It was to be found which of 10 crystals of space group P-43m reaches an effective hole mass of 0.35 mₑ, within 0.01 mₑ. For this, the candidates were calculated one at a time with PBEsol, using VASP.

Earlier calculations have already provided the minimum direct gap of every candidate. These values are listed here:

```json
[
  {"candidate": "Ga3InP4", "minimum direct gap (eV)": 1.2},
  {"candidate": "TiSi3O8", "minimum direct gap (eV)": 2.7},
  {"candidate": "Si5Ge3", "minimum direct gap (eV)": 0.4},
  {"candidate": "Al3GaSb4", "minimum direct gap (eV)": 0.7},
  {"candidate": "Al4As3P", "minimum direct gap (eV)": 1.2},
  {"candidate": "MgZn3Te4", "minimum direct gap (eV)": 1.3},
  {"candidate": "Au4BrN", "minimum direct gap (eV)": 1.0},
  {"candidate": "Ga3AlN4", "minimum direct gap (eV)": 2.3},
  {"candidate": "Al4SbAs3", "minimum direct gap (eV)": 0.6},
  {"candidate": "Ge3C5", "minimum direct gap (eV)": 1.6}
]
```

For crystals of space group P-43m, a larger minimum direct gap has been found in earlier results to go mostly with a larger effective hole mass. The choice was guided by this.

First, Al4SbAs3 was calculated, with a result of 0.20 mₑ.

Too low a result was obtained, and the next candidate, Al3GaSb4, was picked for its larger minimum direct gap of 0.7 eV. Its result is 0.13 mₑ.

For Al3GaSb4, the result went the wrong way, which shows that the minimum direct gap does not decide everything. The search was continued from there. To bring the result up, Au4BrN was taken next, as its minimum direct gap of 1.0 eV is larger. It gave 0.35 mₑ.

This crystal is therefore the one that was looked for, and the search was ended there.